For AlGa2InAs4 (Pm), the share of As replaced by Se is sought at which the lattice parameter c comes to 7.1162 Å (within 0.0040 Å). The runs use PET-MAD-S 1.6 in UPET 0.3.1. The accessible settings are limited to 0, 6.25, 12.5 and 25 %.

First run: 12.5 %, giving 7.1383 Å. Too high. With one run the direction is unknown, so a second run is made at 25 %. It gives 7.1826 Å. A linear estimate from the last two runs gives about 6.3 %. The next run uses the nearest setting, 6.25 %, and gives 7.1158 Å. This lies within the tolerance of the target, so no further run is needed. Total: three runs.